Effective electron mass of H4SeCN2 (P2_12_12) as a function of pressure

A series of LDA calculations with Quantum ESPRESSO 7.5 was used to identify the pressure at which the effective electron mass of H4SeCN2 (P2_12_12) comes to 1.201 mₑ, within 0.005 mₑ. The crystal structures had previously been relaxed with HSE06+D3. Calculations are available only at the following settings: 0, 1, 2 and 3 GPa.

The first run, at 0 GPa, gives 1.257 mₑ.

Since the initial calculation was performed at the extreme setting and already exceeded the target, the search could continue in one direction only. The setting 1 GPa was examined next and yielded 1.202 mₑ.

This agrees with the target of 1.201 mₑ within the tolerance, and the search ends after two runs.